# Searching crystals of two elements for a given band gap

Question: which of 8 crystals of two elements has a band gap of 3.166 eV, within 0.100 eV? The band gap is calculated with RPBE in GPAW 26.7.0, one candidate at a time. The crystal structures were relaxed beforehand with PBEsol.

The mean atomic mass of each candidate is already known:

| candidate | mean atomic mass (u) |
|---|---|
| CeTe (rock salt) | 134 |
| FeSe2 (Pnnm) | 71 |
| HfO2 (P2_1/c) | 70 |
| ScN (P6_3/mmc) | 29 |
| KO (P-62m) | 28 |
| CdTe (P6_422) | 120 |
| WO2 (rutile) | 72 |
| Ge3Pb (P6_3mc) | 106 |

Since earlier results for crystals of two elements mostly pair a higher mean atomic mass with a smaller band gap, the search is guided by the mean atomic mass.

The first candidate is HfO2. Its band gap comes out as 3.987 eV.

The result is above the target. A higher mean atomic mass is needed, so Ge3Pb (106 u) comes next and gives 0.000 eV.

By a straight line through the last two points, the target lies near a mean atomic mass of 77 u. WO2, with 72 u, comes closest and gives 0.000 eV.

Too low, so next a crystal with a lower mean atomic mass: FeSe2, at 71 u. It gives 0.424 eV.

All four runs are done, and none gives the wanted crystal. By the search rule and the results, its mean atomic mass should be between 70 u and 71 u, but no untried candidate falls there. The closest result was 3.987 eV, for HfO2.